Finding a target density among crystals that contain zinc

We search among 12 crystals that contain zinc for one with a density of 4.6 g/cm³. A difference of 0.1 g/cm³ is allowed. Each candidate is calculated in turn with rigid-ion Morse in LAMMPS 22 Jul 2025. The table gives the known mean atomic mass of each candidate.

```
candidate  structure  mean atomic mass (u)
ZrTiZn2O6        R-3                 36.58
MgZnSi2O6       C2/c                 24.18
MgZnO2         Fd-3m                 30.42
ZnCr2O4       spinel                 33.34
Mg5ZnO6        P-6m2                 23.57
Mg4Zn3O7        C2/m                 28.95
ZnSiO3          C2/m                 28.29
MgZnSn2O6         Pm                 42.31
Mg6ZnO7         C2/m                 23.09
ZnCoO2         P-4m2                 39.08
Mg2ZnO3       I4/mmm                 27.00
ScZn4AlO7   P6_3/mmc                 34.27
```

Among crystals that contain zinc, a higher mean atomic mass mostly goes with a higher density. Earlier results show this. It guides our choice.

We begin with Mg4Zn3O7 and obtain 5.2 g/cm³. The value is above the target. Next comes Mg5ZnO6, whose mean atomic mass is lower at 23.57 u. The result is 3.5 g/cm³. A linear estimate through the two most recent results gives a mean atomic mass of about 27.05 u. Of the candidates still available, Mg2ZnO3 lies nearest at 27.00 u, and its result is 4.8 g/cm³. This is too high. So we pick a crystal with a lower mean atomic mass: MgZnSi2O6, with 24.18 u. It gives 3.6 g/cm³. After four runs, the search stops. The results and the search rule point to a mean atomic mass between 24.18 u and 27.00 u. None of the remaining candidates lies there. The nearest value came from Mg2ZnO3: 4.8 g/cm³.